**Searching films with (010) faces for a target minimum direct gap**

This search goes through 13 films with (010) faces until one reaches a minimum direct gap of 1.137 eV within 0.100 eV. Calculations use r2SCAN in the unnamed plane-wave code, one candidate at a time. Known values of mean nearest-neighbour distance from earlier calculations are collected here for all candidates.

```
candidate         crystal structure    film  mean nearest-neighbour distance (Å)
Al2In2PN3(010)                   Cm   3.5 Å                                1.912
Y2ScGaN4(010)                    Cm   8.1 Å                                2.063
SrSO3(010)                   P2_1/m   7.9 Å                                1.730
Y2Hf2O7(010)                   C2/m   4.7 Å                                1.998
TaGaO4(010)                    P2/c  11.2 Å                                1.895
AlIn4Sb5(010)                    Cm   9.1 Å                                2.762
ZnGaAgSe3(010)                   Cm   8.0 Å                                2.413
Sc2InN3(010)                   Immm   4.6 Å                                2.192
LuTaO4(010)                      Pc  10.1 Å                                1.968
Ta2O5(010)                     Pmmn  19.7 Å                                1.905
Mg2Zn4Te3S3(010)                 Cm  18.5 Å                                2.414
TiGeO4(010)                    Cmmm   6.4 Å                                1.839
In5Sb2AsP2(010)                  Cm   8.7 Å                                2.606
```

Previous results for films with (010) faces show mean nearest-neighbour distance and minimum direct gap moving in opposite directions in most cases, with a larger mean nearest-neighbour distance usually paired with a smaller minimum direct gap. This guides the selection. First, Ta2O5(010) is calculated, giving a minimum direct gap of 2.455 eV. Too high. The next candidate, Sc2InN3(010), has a larger mean nearest-neighbour distance of 2.192 Å and gives 2.049 eV. That is too high, so a crystal with a larger mean nearest-neighbour distance comes next: Mg2Zn4Te3S3(010), with a mean nearest-neighbour distance of 2.414 Å. It gives 1.873 eV. Since the value is too high, we choose In5Sb2AsP2(010), whose mean nearest-neighbour distance is larger at 2.606 Å. The result is 1.278 eV. A straight line through the two latest results suggests a mean nearest-neighbour distance of about 2.651 Å. The next run is for AlIn4Sb5(010), at 2.762 Å, and gives 1.201 eV. This crystal matches the target of 1.137 eV, and the search ends after five runs.